# The mean nearest-neighbour distance of crystals that contain gallium and the search for a target value

The aim is to find which of 9 crystals that contain gallium has a mean nearest-neighbour distance of 2.535 Å, within 0.030 Å. The mean nearest-neighbour distance is calculated for one candidate at a time, with r2SCAN in VASP 6.6.1.

For all candidates, the mean atomic mass is known in advance. It is listed in the following table.

| candidate | structure | mean atomic mass (u) |
|---|---|---|
| TiGaNi2 | Heusler | 59 |
| Ga8AsP7 | Cm | 53 |
| GaMo | P2_13 | 83 |
| V2Ga | I4/mmm | 57 |
| ScGa2InN4 | Cmmm | 44 |
| GaB2AsN2 | P3m1 | 32 |
| AlGa2Cd3As3Se3 | Cm | 80 |
| Ga2SbAs3 | P3m1 | 81 |
| GaSiCN | P3m1 | 31 |

Among crystals that contain gallium, a higher mean atomic mass mostly goes with a larger mean nearest-neighbour distance, as earlier results show. The search uses this to choose the next candidate.

The first candidate, AlGa2Cd3As3Se3, gives 2.495 Å. A result that is too low calls for a higher mean atomic mass. The candidate GaMo has 83 u. It yields 2.525 Å. The search concludes with GaMo. Its result of 2.525 Å meets the target of 2.535 Å.